**Searching crystals that contain sulfur for a target minimum direct gap**

Calculations with mBJ in VASP, made for one candidate at a time, are to find which of 10 crystals that contain sulfur has a minimum direct gap of 1.258 eV, within 0.070 eV. The structures entering these calculations are those obtained earlier by relaxation with r2SCAN+D3(BJ). Below, each candidate is listed with its mean atomic mass, which is already known.

\begin{tabular}{lrr}
\hline
candidate & structure & mean atomic mass (u) \\
\hline
WMoSe3S & Pm & 91 \\
Ga8Te2Se3S3 & Cm & 72 \\
In8Te2Se3S3 & Cm & 94 \\
WMo3S8 & Pmm2 & 61 \\
BiSbS3 & Cm & 85 \\
HfSnSe2S2 & P3m1 & 87 \\
CS2 & rutile & 25 \\
Al8Te2Se3S3 & Cm & 50 \\
In2Se2S & P-3m1 & 84 \\
Al4Se3S & P3m1 & 47 \\
\hline
\end{tabular}

Among crystals that contain sulfur, a higher mean atomic mass has mostly gone together with a smaller minimum direct gap in earlier results, and the choice of candidates follows this trend. For In2Se2S, the first candidate, the calculated minimum direct gap is 1.524 eV. Since the value is too high, WMoSe3S is chosen next for its higher mean atomic mass of 91 u. It yields 1.372 eV. The value exceeds the target, so the search moves to a higher mean atomic mass, taking In8Te2Se3S3 (94 u). Its result is 1.254 eV. This crystal meets the target, and the search ends after three runs.